Calculations with PET-MAD-S 1.6 in UPET determine at which biaxial strain in the (10-10) plane the volume per atom of Ga2BAs3 (P3m1) reaches 20.68 Å³, to within 0.05 Å³. No setting other than 0, +1.2, +2.4 and +3.6 % can be run.

At 0 %, the first run yields 19.60 Å³. So far the result is too low. Because stretching a crystal usually gives it more volume, the search moves to +2.4 %. The result there is 20.33 Å³.

The linear estimate from the last two runs is about +3.6 %. The closest setting available is +3.6 %, which gives 20.70 Å³. This matches the target within the tolerance. The search ends here, after three runs.

The runs, in the order performed, are as follows.

```
strain (%)  volume per atom (Å³)
0                          19.60
2.4                        20.33
3.6                        20.70
```